The target is a lattice parameter a of 3.1564 Å for SiC (P6_3mc), to within 0.0080 Å. The setting varied is share of C replaced by As, and each run uses PET-OMat-S in UPET. The data cover the settings 0, 2.78, 6.25 and 25 % and no others.

The first run, at 2.78 %, gives 3.1136 Å. Too low, and with only one point the trend is unknown. A run at 6.25 % gives 3.1404 Å. The last step went the right way but not far enough, so the next run goes further, to 25 %. It gives 3.1783 Å. No setting meets the target. Neighbouring settings 6.25 % and 25 % give results on either side of 3.1564 Å, both outside the tolerance. Of the two, 6.25 % comes closest with 3.1404 Å, and a linear interpolation places the target at about 14.2 %.